The biaxial strain in its plane is varied until the band gap of Bi2Sb2Te3Se3 (single layer) equals 0.372 eV to within 0.006 eV. Each run is a calculation with LDA in CP2K. Runs can be carried out at -1.6, -0.8, 0, +0.8 and +1.6 % only.

Starting at 0 %, the value obtained is 0.419 eV. The result lies above the target. To establish which way the value moves, a further run is made at -0.8 %. It yields 0.426 eV. Reversing the direction of the search, the next run is made at +1.6 %. It gives 0.316 eV. The runs at 0 % and +1.6 % fall on opposite sides of the target. The next run, at +0.8 % between them, gives 0.373 eV. This is sufficiently close to 0.372 eV, and the search concludes at this point. By interpolation between the runs, exactly 0.372 eV corresponds to a setting of approximately +0.814 %.